# Finding the shear strain between [110] and [001] that gives Ta (bcc) a chosen mean nearest-neighbour distance

For Ta (bcc), we search for the shear strain between [110] and [001] that brings the mean nearest-neighbour distance to 2.8257 Å, allowing a deviation of 0.0020 Å. All runs use AM05 in SIESTA. Only the following settings are available for runs: 0, +1.12, +2.25 and +3.38 %.

A first calculation at +3.38 % yields 2.7962 Å.
An initial calculation at the limit of the range gave a value below the target. Only settings in one direction are therefore left, and +1.12 % follows with 2.8264 Å.
We have reached the target of 2.8257 Å within the tolerance, which ends the search.
An interpolation between the runs places the exact value of 2.8257 Å at about +1.17 %.